## Data on Ta (bcc): share of Ta replaced by Nb and the resulting volume per atom

Runs with PET-OMAD-S in UPET are used to find the share of Ta replaced by Nb at which Ta (bcc) has a volume per atom of 17.543 Å³, to within 0.006 Å³. Calculations are available only at the following settings: 0, 25, 50, 75 and 100 %.

The first run, at 25 %, gives 17.645 Å³.

Too high so far. To find out which way to move, a second run is made at 0 %, and it yields 17.665 Å³.

The step went the wrong way. A run on the other side, at 50 %, yields 17.607 Å³.

This is closer, but not yet close enough, so 75 % is tried next, further in the same direction. It gives 17.585 Å³.

That moved towards the target without reaching it, so the search goes further, to 100 %, which gives 17.541 Å³.

As this falls within the tolerance, the search is complete.

Between the runs, interpolation puts exactly 17.543 Å³ at about 98.9 %.